Reaching a target volume per atom in LaTaO4 (Cmc2_1) by varying the biaxial strain in the (001) plane

The question: at which biaxial strain in the (001) plane does the volume per atom of LaTaO4 (Cmc2_1) reach 14.378 Å³, within 0.030 Å³? Calculations with PET-OMAD-S+D3(BJ) in UPET answer it. Only the settings 0, +1.2, +2.4 and +3.6 % are open to us.

First run: at 0 %, the result is 13.774 Å³. So far the value is too low. We know that stretching a crystal usually gives it more volume. The search therefore moves to +2.4 %. The result is 14.160 Å³. A linear estimate from the last two runs points to about +3.8 %. The closest setting we can use is +3.6 %. The result there is 14.398 Å³. The target was 14.378 Å³. This result lies within the tolerance, so we stop after three runs.